Among 12 crystals that contain platinum, we look for a density of 12.33 g/cm³ within 0.30 g/cm³. Candidates are run one after another with PBEsol in VASP 6.6.1. Below, every candidate appears with its known mean atomic mass.

```
candidate	structure	mean atomic mass (u)
Pt2Rh	rutile	164.4
Tl2PtS3	Cm	116.7
InPt	R-3m	154.9
NaPtN	P4/nmm	77.4
PtSe2	R3m	117.7
Ti3Pt	Pm-3n	84.7
PtS2	P6_3/mmc	86.4
PtP	rock salt	113.0
InPt3	Cu3Au type	175.0
CuPt	R-3m	129.3
PtSe2	Ibam	117.7
PtSeS	P3m1	102.0
```

Among crystals that contain platinum, a higher mean atomic mass has mostly gone with a higher density in earlier results, and the search uses this as a guide.

1. We start with CuPt, which gives 16.00 g/cm³.
2. The value lies above the target. Next is PtSeS, whose mean atomic mass of 102.0 u is lower, and it gives 9.15 g/cm³.
3. The linear estimate from the last two results is a mean atomic mass of about 114.7 u. PtP, with 113.0 u, is nearest among those left and gives 12.29 g/cm³.

That matches the target of 12.33 g/cm³, and the search among crystals stops here.